At which pressure does the lattice parameter a of CaMg2Sb2 (P-3m1) come to 4.46 Å, within 0.01 Å? This is determined by calculations with PBEsol in VASP. No settings other than 0, 2, 4, 6 and 8 GPa can be run.

A first run at 0 GPa gives a value of 4.64 Å. The result so far is too high, and pressure usually shortens the lattice parameters. On that basis the search continues with 4 GPa, which returns 4.54 Å. A straight line through the two latest points meets the target near 7.2 GPa, so 8 GPa is chosen. Result: 4.46 Å. This is within tolerance of the target, and the search ends.